I search 12 crystals that contain aluminium for an elastic constant C11 of 125.5 GPa, allowing 9.0 GPa. One candidate at a time, I compute the elastic constant C11 with PET-OMat-S in UPET 0.3.1. I start from the formation energies found in earlier calculations, listed here for each candidate.

| candidate | structure | formation energy (eV/atom) |
|---|---|---|
| AlIn4Sb5 | R3m | −0.108 |
| Al4GaSb5 | R3m | −0.145 |
| Al4GaIr5 | P4/mmm | −0.836 |
| Al7As6P | R3m | −0.497 |
| V2Al3As3 | R32 | −0.037 |
| Al2GaSb3 | P3m1 | −0.144 |
| NbAlRhRu | P4mm | −0.608 |
| SrCaAl7Ge | P4mm | −0.241 |
| Al3AsP2 | P-4m2 | −0.574 |
| Al4NiPtRu2 | R-3m | −0.779 |
| TiAl2GaAs4 | P-4m2 | −0.348 |
| BeAl2SiAs4 | I-42m | −0.324 |

I choose using a trend from earlier results for crystals that contain aluminium: where the formation energy is higher, the elastic constant C11 is mostly lower.

I start with Al4NiPtRu2, whose elastic constant C11 comes out as 318.5 GPa. The result is above the target. Next I try SrCaAl7Ge, whose formation energy is higher (−0.241 eV/atom), and obtain 75.6 GPa. Linear estimate: a formation energy of about −0.352 eV/atom. Among the remaining crystals TiAl2GaAs4 is closest, with −0.348 eV/atom, and I find 103.1 GPa. A straight line through the last two results puts the target at a formation energy of about −0.435 eV/atom. Of the crystals left, Al7As6P comes nearest (−0.497 eV/atom), and it gives 131.1 GPa. With this I have found the crystal for the target of 125.5 GPa after four runs.